Which of 10 films with (11-20) faces has an ionisation energy of 5.951 eV, to within 0.060 eV? Candidates are calculated one after another with r2SCAN+D3(BJ) in VASP 6.6.1. The structural parameters on which these values rest were obtained in an earlier relaxation with PBE.

Previous calculations give the following values of the band gap for the candidates.

| candidate | crystal structure | film | band gap (eV) |
|---|---|---|---|
| CdHgTeSe(11-20) | – | 9 Å, Te at the surface | 1.464 |
| In2PN(11-20) | P3m1 | 7.8 Å | 0.842 |
| AlGa4Sb5(11-20) | R3m | 8.8 Å | 0.829 |
| AlBSbAs(11-20) | R3m | 3.9 Å | 1.541 |
| Al4SbAsP2(11-20) | R3m | 4.1 Å | 2.223 |
| Al2CS(11-20) | R3m | 10.4 Å | 1.230 |
| Li4BrCl3(11-20) | R-3m | 9.3 Å | 5.337 |
| Li3As(11-20) | P6/mmm | 11.3 Å | 1.149 |
| CdS(11-20) | NiAs type | 15.3 Å | 1.487 |
| AlInSbP(11-20) | P3m1 | 8.5 Å | 1.135 |

The search is guided by earlier results for films with (11-20) faces: in these, a larger band gap is mostly accompanied by a higher ionisation energy.

Calculated first, Li3As(11-20) gives an ionisation energy of 4.099 eV. This lies below the target. With its larger band gap of 5.337 eV, Li4BrCl3(11-20) is calculated next and gives 6.667 eV. Too high, so Al4SbAsP2(11-20) is tried next, with a smaller band gap of 2.223 eV. Its result is 5.884 eV. The search ends here without a match. Judging by the results obtained so far and by the rule that guided the search, the crystal sought should have a band gap between 2.223 eV and 5.337 eV, yet none of the candidates not yet computed falls within that interval. The closest value found was that of Al4SbAsP2(11-20), at 5.884 eV.